The task is to find, among 12 crystals that contain zirconium, one with a mean nearest-neighbour distance of 1.988 Å to within 0.030 Å. I run r2SCAN+D3(BJ)-ATM in the unnamed code for one candidate after another.

The candidates and their known mean atomic mass are as follows.

| candidate | mean atomic mass (u) |
|---|---|
| Zr3AlN (Cmcm) | 62.93 |
| Zr2SiGeO8 (I-4m2) | 34.26 |
| ZrNbCN (P4/mmm) | 52.54 |
| ZrHf3N4 (Cmmm) | 85.34 |
| ZrTiS6 (Pm) | 41.43 |
| Zr3TiN4O2 (Amm2) | 40.96 |
| Ba2ZrHfO6 (P4/mmm) | 64.04 |
| ZrSiO4 (P2/c) | 30.55 |
| ZrTi2NbSi6Ge2 (C222) | 49.47 |
| ZrSiO4 (F-43m) | 30.55 |
| ZrHfTi2O8 (Cm) | 41.12 |
| Zr2TiZn3N6 (P31m) | 42.54 |

For crystals that contain zirconium, earlier results link a higher mean atomic mass to a larger mean nearest-neighbour distance in most cases. I pick candidates with this in mind.

For Ba2ZrHfO6, the first candidate, the mean nearest-neighbour distance comes out as 2.261 Å.

Too high, so I move to a lower mean atomic mass and pick ZrTi2NbSi6Ge2 (49.47 u). The result is 2.579 Å.

With ZrTi2NbSi6Ge2 the result went the wrong way, which shows that the mean atomic mass is not the only factor. I carry on. To lower the result, we choose ZrSiO4 (P2/c), whose mean atomic mass of 30.55 u is lower. The calculation gives 1.807 Å.

Linear estimate from the last two runs: a mean atomic mass of about 34.99 u. Of those left, Zr2SiGeO8 (34.26 u) is nearest and gives 1.756 Å.

The rule of thumb fails for Zr2SiGeO8: its result is further from the target. So the mean atomic mass does not settle it, and I keep searching. To bring the value up, I chose Zr2TiZn3N6, whose mean atomic mass is higher at 42.54 u. Its result was 2.007 Å.

With this crystal the search is complete after five runs.